We want a crystal with a bulk modulus of 50.9 GPa, within 1.0 GPa, from a list of 16 crystals of space group Pm that contain arsenic. Method: PBEsol, program: unnamed code, one candidate per run.

Earlier calculations give the formation energy for all candidates, collected in this table.

```
candidate       formation energy (eV/atom)
Ga6SbAs2P3                           -0.30
AlGaIn2SbAs3                         -0.19
AlGa5As3P2N                          -0.28
Al4Ga2Sb3As3                         -0.22
AlGa3As2P2                           -0.40
Al2In2BiAs3                          -0.17
AlGa2InBi2As2                        -0.08
Al2AsP                               -0.50
Al3InSb3As                           -0.14
In2AsP                               -0.20
Li6AsPO8                             -2.22
Al4Ga2Sb3AsP2                        -0.23
Al2In2As3P                           -0.31
AlGa5As3N3                           -0.21
SbAs3                                 0.02
AlGa2InBiSbAs2                       -0.13
```

The choice is guided by earlier results for crystals of space group Pm that contain arsenic, where a higher formation energy mostly came with a lower bulk modulus.

Run 1 is Al4Ga2Sb3As3, and the bulk modulus comes out as 60.5 GPa. Since the value exceeds the target, the next candidate is SbAs3, whose formation energy is higher at 0.02 eV/atom. Its result is 51.5 GPa. That matches 50.9 GPa within the tolerance, so this is our crystal.